Screening crystals that contain calcium for a target formation energy

Sought here is a crystal among 8 crystals that contain calcium with a formation energy of -0.81 eV/atom, within 0.10 eV/atom. Values come from MACE-MPA-0 in MACE 0.3.16, one candidate at a time.

Earlier calculations give the volume per atom of each candidate:

```
candidate	structure	volume per atom (Å³)
BaCaRu2O6	Fm-3m	12.825
Ca4SbAsO	I4mm	24.964
BaCaGa4	Pmmm	26.327
SrCaZrHfO6	F-43m	14.294
BaCaZn2Ge2	P-6m2	25.189
CaSi2Ge2	P-3m1	21.184
BaCaZr2O6	Pmm2	15.139
BaCaSn2O6	Fm-3m	14.071
```

Earlier results for crystals that contain calcium show that those with a larger volume per atom mostly have a higher formation energy. This guides the choice. First up: SrCaZrHfO6, with a formation energy of -3.38 eV/atom. Too low. Turning to a larger volume per atom, the next candidate is BaCaGa4 (26.327 Å³), which gives -0.47 eV/atom. Linear estimate: a volume per atom near 24.921 Å³. The closest remaining candidate is Ca4SbAsO at 24.964 Å³, which yields -1.72 eV/atom. From the last two results, a straight line points to a volume per atom near 25.956 Å³. Running BaCaZn2Ge2, at 25.189 Å³, gives -0.50 eV/atom. After four runs, the search ends with no crystal found. The rule behind the search, together with the results obtained, places the wanted volume per atom between 24.964 Å³ and 25.189 Å³. None of the remaining untried candidates lies there. Closest: BaCaZn2Ge2, with -0.50 eV/atom.